At which biaxial strain in its plane does Nb2PdS6 (single layer) have a mean nearest-neighbour distance of 2.403 Å? We accept a deviation of 0.002 Å. The calculations use PET-OMAD-S in UPET. Pick the setting from this list: 0, +1.2, +2.4 and +3.6 %. Other values cannot be run.

Run 1 is at 0 %. We get 2.391 Å.
With +1.2 % we get 2.398 Å. We chose this setting because the last value was too low and stretching a crystal usually moves its atoms apart.
A straight line through the last two runs reaches the target at about +2.1 %. The nearest available setting is +2.4 %. It gives 2.406 Å.
The target 2.403 Å lies between the results for +1.2 % and +2.4 %. These two settings are neighbours. Neither result is within the tolerance. The closest is +2.4 %, with 2.406 Å. A straight line between the two results reaches the target at about +1.9 %.

All runs are collected in the following table, in the order in which they were made.

```
strain (%)  mean nearest-neighbour distance (Å)
0                                         2.391
1.2                                       2.398
2.4                                       2.406
```